Using optB88-vdW in VASP, we calculate the electron affinity of 8 films that contain selenium one by one until a value of 3.849 eV, within 0.040 eV, turns up. The geometries were taken from an earlier relaxation with PBEsol.

For each candidate, the band gap from earlier calculations is listed here.

```
candidate         crystal structure                     film  band gap (eV)
MgPbSeS(11-20)                  R3m                    6.0 Å          0.894
Os3Te2Se4(001)                    –   9 Å, Te at the surface          0.232
Ge5Te2Se2S(010)                  Cm                    4.0 Å          1.394
Pb2SeS(110)                  P4/mmm                   12.0 Å          0.973
CdSe(10-10)                wurtzite                   11.2 Å          1.094
OsSe2(001)                        –   9 Å, Se at the surface          0.281
GeSnTeSe(010)                   R3m                    8.4 Å          0.600
K2SeBr2O5(11-20)                  –  12 Å, Se at the surface          2.260
```

The choice is guided by earlier results for films that contain selenium, where a larger band gap mostly went along with a smaller electron affinity. We start with K2SeBr2O5(11-20). Its electron affinity comes out as 3.778 eV. That's too low, so next is a crystal with a smaller band gap: Ge5Te2Se2S(010), at 1.394 eV. It gives 3.827 eV. The value is within the tolerance, so the search ends with this crystal after two runs.